Using GPAW with PBE+D3, we search for the thickness of a film with (110) faces at which the minimum direct gap of InAs (zinc blende) equals 0.714 eV to within 0.020 eV. The crystal structures were not relaxed with the same method. That step had already been done with r2SCAN. The settings open to us are limited to 6.4, 8.6, 10.7 and 12.9 Å, so only these can be considered.

The first run, at 6.4 Å, gives 0.967 eV.

Too high at the first, end-of-range setting. That leaves settings on one side only. The next, 8.6 Å, gives 0.942 eV.

The last step went the right way but not far enough, so we go further, to 10.7 Å. This gives 0.711 eV.

This is within the tolerance, so the search ends here.

The table below lists all the runs described above, in the order in which they were carried out.

```
thickness (Å)	minimum direct gap (eV)
6.4	0.967
8.6	0.942
10.7	0.711
```